The task is to find, among 8 crystals with the zinc-blende structure, a crystal whose shear modulus is 30 GPa to within 1 GPa. I run r2SCAN+D3(BJ) calculations in GPAW 26.7.0 for one candidate after another. For each candidate, the mean nearest-neighbour distance is known from earlier calculations and is given here.

```
candidate,mean nearest-neighbour distance (Å)
HgTe,2.831
ZnSe,2.436
ZnS,2.317
CdSe,2.638
HgSe,2.671
CdS,2.530
InP,2.544
BP,1.958
```

Among crystals with the zinc-blende structure, a larger mean nearest-neighbour distance mostly goes with a lower shear modulus, as earlier results show. This tells me which candidate to try.

I start with ZnS, whose shear modulus comes out as 37 GPa. Too high, so the next candidate should have a larger mean nearest-neighbour distance. I pick ZnSe, with 2.436 Å, which gives 31 GPa. This crystal meets the requirement, so no further candidates need to be checked.